The aim is to find the biaxial strain in the (100) plane at which the band gap of Zr4HfO10 (I4/m) reaches 3.140 eV, within 0.010 eV. This is determined by calculations with LDA in VASP. Prior to these calculations, the structures had been relaxed using PBE. Runs can be carried out at 0, +0.5, +1 and +1.5 % and at no other settings.

The search was started at 0 %, where a value of 3.244 eV was obtained. A value that was too high was obtained with the first run, which used an extreme setting. Settings on one side only are left to be tried. +0.5 % was run next and yielded 3.171 eV. The change was in the right direction but insufficient, and +1.5 % was therefore tried next, yielding 3.025 eV. As the results at +0.5 % and +1.5 % fall on either side of the target, +1 % was calculated next and gave 3.097 eV. Between +0.5 % and +1 %, two adjacent settings, the target of 3.140 eV is crossed, but neither result is close enough to it. The nearest value is 3.171 eV, for +0.5 %. By linear interpolation, the target would be reached at about +0.71 %.